The question is at which pressure the lattice parameter c of Nb2ZnSe6 (P4_2/mnm) reaches 10.917 Å, to within 0.010 Å. Calculations with VASP at the PBE level are used to answer it. Calculations are, however, available only at 0, 2, 4, 6 and 8 GPa, so the answer must be drawn from these settings alone.

We begin at 4 GPa, which gives 10.986 Å.

It is known that pressure usually shortens the lattice parameters. As the result obtained so far is too high, the search moves accordingly to 8 GPa, where the value is 10.849 Å.

A straight line through the last two runs reaches the target at about 6.0 GPa. The nearest available setting is 6 GPa, which gives 10.916 Å.

With the target met to within the tolerance, nothing further is required.